Looking for the biaxial strain in the (0001) plane that puts the volume per atom of ZnNiSe2 (R-3m) at 17.11 Å³ to within 0.02 Å³, using PET-OMat-S calculations in UPET. The available settings are limited to -2.4, -1.6, -0.8 and 0 %, and the answer must be sought among these.

Run 1 at 0 % gives 17.38 Å³. With the value too high and knowing that stretching a crystal usually gives it more volume, we step over to -0.8 %. That run gives 17.25 Å³.

The linear estimate says about -1.66 %. We ran the nearest available setting, -1.6 %, and got 17.11 Å³. That matches 17.11 Å³ within the tolerance. Search finished.